Tuning the density of YTaCl8 (P2) by share of Cl replaced by Br

At which share of Cl replaced by Br does the density of YTaCl8 (P2) reach 4.33 g/cm³, within 0.07 g/cm³? Calculations with PET-OMat-S+D3(BJ) in UPET answer this. Calculations can be done at 0, 25, 62.5, 87.5 and 100 % and at no other setting.

Starting at 87.5 %, the result is 4.47 g/cm³.

With the value too high and the direction unknown after one run, the next run is at 100 %. It yields 4.63 g/cm³.

Moving the other way, since the last step led away from the target, the next run at 62.5 % gives 4.12 g/cm³.

The neighbouring settings 62.5 % and 87.5 % give results on either side of 4.33 g/cm³, but neither lies within the tolerance. The closer of the two is 87.5 %, with 4.47 g/cm³. A straight line between the two results reaches 4.33 g/cm³ at about 78 %.